# Target lattice parameter c for HfSiSnO6 (P2): search over pressure

The aim is to find the pressure at which the lattice parameter c of HfSiSnO6 (P2) reaches 5.663 Å, within 0.002 Å. This is determined by calculations with PBEsol in VASP. Runs can be performed at 0, 1.5, 3 and 4.5 GPa, and at no other setting.

The first run, at 0 GPa, gives 5.704 Å.

It is known that pressure usually shortens the lattice parameters. As the value was too high, the search moved to 3 GPa, and the result was 5.663 Å. The deviation from the target is within the tolerance. The search therefore ends.